### Setting the mean nearest-neighbour distance of Ni6Cu2AuSn3 (P-3m1) by varying the biaxial strain in the (0001) plane

At which biaxial strain in the (0001) plane does the mean nearest-neighbour distance of Ni6Cu2AuSn3 (P-3m1) reach 2.5704 Å, within 0.0006 Å? Calculations with MACE-MPA-0 in MACE 0.3.16 answer this. Runs can only be done at -1, 0, +1 and +2 %. Nothing in between is available.

The search begins at −1 %, with a result of 2.5720 Å. With the first run at an extreme setting giving too high a value, there was only one way to go, and +1 % was run next, giving 2.5610 Å. With the target bracketed by −1 % and +1 %, the next setting is 0 %. The result is 2.5705 Å. The target of 2.5704 Å is met within the tolerance, and the search finishes after three runs.